This report follows a search among 8 crystals that contain sulfur. The target is an effective hole mass of 1.060 mₑ within 0.040 mₑ, and we calculate each candidate with PBEsol in GPAW. For each candidate, the band gap is already known from earlier calculations:

| candidate | structure | band gap (eV) |
|---|---|---|
| ZnHgS2 | R3m | 0.39 |
| Cs2LiVS4 | Fddd | 1.56 |
| RbLiS | P4/nmm | 2.86 |
| AgGaS2 | P-4m2 | 0.48 |
| MgCd2Te2S | I-4m2 | 1.09 |
| Cd3TeSeS | Pmm2 | 0.37 |
| Zn2BeHg3S6 | Cm | 0.54 |
| Zn6Cd2SeS7 | P3m1 | 1.27 |

The search relies on earlier results for crystals that contain sulfur, in which a larger band gap mostly comes with a larger effective hole mass.

We start with ZnHgS2, which gives 0.159 mₑ. The last value lies below the target, so the next candidate needs a larger band gap. We choose Zn6Cd2SeS7 (1.27 eV), which gives 0.505 mₑ. The linear estimate through the last two points is a band gap of 2.68 eV. The nearest candidate still open is RbLiS, with 2.86 eV. The result is 1.044 mₑ. This crystal is the one the search looks for, so it ends here.